### Crystals that contain nitrogen screened for a given Debye temperature

Calculations with GFN1-xTB in tblite 0.8.0 were run one candidate at a time to find which of 11 crystals that contain nitrogen had a Debye temperature of 628.0 K, within 30.0 K. The mean atomic mass of each candidate was already known and is listed below.

```
candidate	structure	mean atomic mass (u)
Si5PbN8	Pm	33
Ti3CN2	Immm	31
B4P3N	P6_3mc	19
AlB4N5	R3m	14
HfSi4GeN8	R3m	34
Si5SnN8	I-4	27
Si5PbN8	I-4	33
B2PN	I-42d	17
AlB3P2N2	Cm	19
Si2CN4	P2_1/m	18
ScGa4InN6	Cm	44
```

For crystals that contain nitrogen, earlier results had shown that the mean atomic mass and the Debye temperature mostly moved in opposite directions, with a higher mean atomic mass giving a lower Debye temperature. We relied on this when choosing.

We started with AlB3P2N2, which gave 853.2 K. That was too high, so a crystal with a higher mean atomic mass came next: Si5SnN8, whose mean atomic mass was 27 u. It gave 640.3 K. This crystal met the requirement, and no further candidates were checked.